We look for the pressure that gives YGa5Co (P4/mmm) a mean nearest-neighbour distance of 2.582 Å, to within 0.002 Å, using r2SCAN in the unnamed code. We can run the calculations only at 0, 1.5, 3 and 6 GPa.

We begin with 0 GPa, which yields 2.594 Å. So far the value is too high, and pressure usually brings the atoms closer together. This points to 3 GPa as the next setting. It gives 2.571 Å.

We fit a straight line to the last two runs, which hits the target near 1.6 GPa. The run at 1.5 GPa, closest to that, gives 2.582 Å. This is within the tolerance, so the search stops here.